# Value of shear strain between [100] and [001] giving a required band gap for SiGe7Sn2C10 (C2)

At which shear strain between [100] and [001] does the band gap of SiGe7Sn2C10 (C2) reach 1.32 eV, within 0.01 eV? Calculations with PBE+D3(BJ) in CP2K answer this. All calculations used structures relaxed earlier with PBE. Runs are possible only at the following settings: 0, +0.75, +1.5 and +2.25 %.

First run at 0 %: 1.45 eV. Because the first run, at the end of the range, already came out too high, the search moves to the remaining side and continues with +1.5 %: 1.38 eV. A straight line through the last two runs reaches the target at about +2.79 %. The nearest available setting, +2.25 %, gives 1.32 eV. The result is within the tolerance, and the search stops.